### Searching crystals of three elements for a given minimum direct gap

This section looks for one among 11 crystals of three elements with a minimum direct gap of 3.480 eV, within 0.100 eV. Candidates are calculated one at a time with LDA in Quantum ESPRESSO 7.5.

The table below lists the formation energy of each candidate. These values come from earlier calculations.

| candidate | formation energy (eV/atom) |
|---|---|
| TaGaO4 (C2) | -2.618 |
| Ba2NCl (R-3m) | -1.587 |
| CaMgF4 (P4/mmm) | -3.896 |
| Zr2HfO6 (Immm) | -3.855 |
| TiRuO3 (R3c) | -2.387 |
| SiSn3C4 (P-43m) | 0.579 |
| Cs5SeCl3 (P-62m) | -1.584 |
| SrTiO3 (I4/mcm) | -3.582 |
| Si2GeN4 (R3m) | -1.044 |
| LaAlO3 (I4/mcm) | -3.733 |
| Al5As4P (I-4) | -0.494 |

The choice is guided by earlier results. For crystals of three elements, those with a higher formation energy mostly show a smaller minimum direct gap.

SiSn3C4 is the first candidate. Its minimum direct gap is 1.804 eV.

Since this is too low, Al5As4P is chosen next. Its formation energy, -0.494 eV/atom, is lower. It gives 1.772 eV.

Against the rule of thumb, Al5As4P moved the result away from the target. So the formation energy is only a rough guide. The search goes on. Since the result is too low, I moved to Ba2NCl, whose formation energy is lower at -1.587 eV/atom, and this gives 0.768 eV.

The result for Ba2NCl goes the wrong way. The formation energy is therefore not the only factor. The search continues. Since the result is below the target, I picked a crystal with a lower formation energy, Zr2HfO6 with -3.855 eV/atom, and got 3.601 eV.

On a straight line through the last two points, the target lies at a formation energy of about -3.758 eV/atom. LaAlO3, with -3.733 eV/atom, is nearest among those left. Its result is 3.579 eV.

This crystal fits. Five runs were made in all.